### Search among crystals that contain germanium for a target band gap

This memo sets out a search among 10 crystals that contain germanium for a band gap of 1.3 eV within 0.1 eV, calculating one candidate at a time with HISS+SOC in the unnamed code. Values of mean nearest-neighbour distance from earlier calculations are available for all candidates and are given here.

```json
[
  {"candidate": "Ga4GeSb2Te", "structure": "I-42m", "mean nearest-neighbour distance (Å)": 2.53},
  {"candidate": "GeTe", "structure": "R3m", "mean nearest-neighbour distance (Å)": 2.79},
  {"candidate": "Zr4Si3Ge5", "structure": "Cm", "mean nearest-neighbour distance (Å)": 2.62},
  {"candidate": "Al2Ga2GeSb2Te", "structure": "C2", "mean nearest-neighbour distance (Å)": 2.53},
  {"candidate": "MgGeP2", "structure": "I-42d", "mean nearest-neighbour distance (Å)": 2.37},
  {"candidate": "ZnCu2GeSe4", "structure": "I-42m", "mean nearest-neighbour distance (Å)": 2.40},
  {"candidate": "Al4GeSb2Te", "structure": "I-42m", "mean nearest-neighbour distance (Å)": 2.54},
  {"candidate": "GeSn2Te4", "structure": "C2/m", "mean nearest-neighbour distance (Å)": 2.95},
  {"candidate": "GeSn2Se4", "structure": "C2/m", "mean nearest-neighbour distance (Å)": 2.74},
  {"candidate": "GeSeS", "structure": "P4/mbm", "mean nearest-neighbour distance (Å)": 2.43}
]
```

Earlier results for crystals that contain germanium show that those with a larger mean nearest-neighbour distance mostly have a smaller band gap. This guides the choice of candidates.

1. The first candidate is GeSn2Se4, with a band gap of 0.0 eV.
2. The value falls short of the target. We therefore moved to GeSeS, whose mean nearest-neighbour distance is smaller at 2.43 Å, and obtained 0.0 eV.
3. This is below the target, so a crystal with a smaller mean nearest-neighbour distance was chosen next: MgGeP2, whose mean nearest-neighbour distance is 2.37 Å. It gives 2.4 eV.
4. The last two results, joined by a straight line, point to a mean nearest-neighbour distance of about 2.40 Å. ZnCu2GeSe4, with 2.40 Å, is the closest remaining candidate and gives 1.3 eV.

The result lies within tolerance of the target of 1.3 eV, so the search closes with this crystal.